Calculations with LAK in VASP were used to find the biaxial strain in the (001) plane giving Lu2NbAlO7 (Cm) a mean nearest-neighbour distance of 1.891 Å, within 0.001 Å. Runs were possible only at the following settings: -0.8, 0, +0.8 and +1.6 %.

The run at -0.8 % came first and gave 1.888 Å. With the value so far too low, the search moved to the side indicated by the physics, because stretching a crystal usually moves its atoms apart. The run at 0 % gave 1.891 Å. The value lay within the tolerance, which ended the search.